We look for a crystal among 8 crystals of space group P3m1 that contain hydrogen with a formation energy of -0.432 eV/atom. A result within 0.010 eV/atom counts. Each candidate is calculated on its own with r2SCAN in the unnamed plane-wave code.

Earlier calculations give the mean nearest-neighbour distance for each candidate. They are listed in the table below.

```
candidate	mean nearest-neighbour distance (Å)
SrCdSnH2	2.04
La2HSeSF	2.63
KLuCdH6	2.06
KLaZnH6	1.97
KLuMgH6	2.01
KErZnH6	1.91
Sr4Al3GaSi4H4	2.11
Sr4AlGa3Si4H4	2.10
```

For crystals of space group P3m1 that contain hydrogen, earlier results show that the mean nearest-neighbour distance and the formation energy mostly move in opposite ways. So a larger mean nearest-neighbour distance points to a lower formation energy. I chose candidates with this in mind.

We start with KLuCdH6. The result is -0.089 eV/atom.

The result is above the target. The next candidate should have a larger mean nearest-neighbour distance. We choose Sr4Al3GaSi4H4, at 2.11 Å. It gives -0.523 eV/atom.

A linear estimate from the last two results gives a mean nearest-neighbour distance of about 2.10 Å. Sr4AlGa3Si4H4 is the closest of the remaining candidates, with 2.10 Å. It gives -0.516 eV/atom.

At this point no candidate is left to try in the expected range. The search rule and the earlier results put the mean nearest-neighbour distance of the wanted crystal between 2.06 Å and 2.10 Å. The closest we found was Sr4AlGa3Si4H4, at -0.516 eV/atom. The search ends without a crystal that fits.